Matching a prescribed minimum direct gap within a set of crystals of space group R-3

The aim is a minimum direct gap of 2.008 eV (within 0.200 eV) among 10 crystals of space group R-3. HSE06 calculations in the unnamed code treat one candidate at a time.

Earlier calculations give the formation energy of each candidate, as listed below.

```
candidate  formation energy (eV/atom)
Sc6TeO12                      -3.2188
MgGeS3                        -0.6984
ZnGeSe3                       -0.3167
MgGeSe3                       -0.5576
ZnGeO3                        -1.6414
Sr2ScBiO6                     -2.4806
CaPbO3                        -1.7526
MgGeO3                        -2.2028
Ba2TaBiO6                     -2.5750
CaGeO3                        -2.3021
```

Guided by earlier results for crystals of space group R-3, in which a higher formation energy mostly accompanies a smaller minimum direct gap, the search picks candidates accordingly. First in line is Sr2ScBiO6, with a minimum direct gap of 3.966 eV. A higher formation energy is needed, and ZnGeO3 (-1.6414 eV/atom) is calculated next, returning 4.631 eV. The result for ZnGeO3 moved away from the target, against the rule of thumb, so formation energy is not the only factor. The search continues. Since the value is too high, ZnGeSe3 is tried next, having a higher formation energy of -0.3167 eV/atom. It yields 0.814 eV. From a straight line through the two latest points, the target lies near a formation energy of -0.7311 eV/atom. We calculate MgGeS3, at -0.6984 eV/atom, and obtain 2.080 eV. With this, the crystal sought is found after four runs.